### Biaxial strain in the (001) plane at which Ru2Ge3 (P-4c2) attains the wanted band gap

At which biaxial strain in the (001) plane does the band gap of Ru2Ge3 (P-4c2) come to 0.38 eV, within 0.01 eV? This is answered by r2SCAN calculations carried out in GPAW. Calculations can be carried out only at -0.75, 0, +0.75 and +1.5 %.

At 0 %, a value of 0.44 eV is obtained.

Too high. A second run at -0.75 % is needed to establish the direction and gives 0.50 eV.

A straight line through the last two runs reaches the target at about +0.75 %. The nearest available setting is +0.75 %, which gives 0.38 eV.

Since the target is reached within the tolerance, the search is complete.